The question is which of 10 crystals that contain cadmium reaches an effective hole mass of 0.10 mₑ, within 0.02 mₑ. Each candidate is calculated in turn, with GLLB-SC in GPAW. The structures used here come from a relaxation with HSE06. That step came first. For each candidate, earlier calculations provide the band gap. These values are listed below.

```
candidate              band gap (eV)
Cd2SiSnP4 (I-4)                  2.2
CdSiSbAs (I2_12_12_1)            0.6
Mg2ZnCdTe4 (Cm)                  2.5
MgCd2HgSe4 (I-42m)               1.6
Cd2SiGeP4 (I-4)                  2.2
Cd2Si2Sb3As (C2)                 0.6
GaCd2CuS4 (I-42m)                2.0
Cd2Si2SbAs3 (C2)                 0.9
CdPb2SeS2 (P-3m1)                1.3
CdSe (zinc blende)               1.4
```

The choice uses a trend seen before in crystals that contain cadmium. Crystals of this kind with a larger band gap mostly have a larger effective hole mass.

1. First candidate: CdPb2SeS2. Its effective hole mass comes out at 0.53 mₑ.
2. Above the target. Next candidate: CdSiSbAs, with a smaller band gap of 0.6 eV. Result: 0.10 mₑ.

The run for CdSiSbAs gives 0.10 mₑ. The target is met. Total: two runs.